At which biaxial strain in the (0001) plane does the strain normal to the plane of Ge3Sn3N8 (P-6) reach -0.8 %, to within 0.1 %? Calculations with PBE in VASP answer this. The choice is restricted to -2.4, -1.2, +1.2 and +2.4 %.

Starting at -2.4 %, the value comes out at 0.7 %. +1.2 % is tried next because the value so far is too high and a crystal that is stretched in a plane usually gets thinner across it. The result is -0.4 %.

A straight line through the last two runs reaches the target at about +2.5 %. The nearest available setting, +2.4 %, gives -0.8 %. That is within the tolerance, so the search ends here.

All runs described above, in the order they were made:

| strain (%) | normal strain (%) |
|---|---|
| -2.4 | 0.7 |
| 1.2 | -0.4 |
| 2.4 | -0.8 |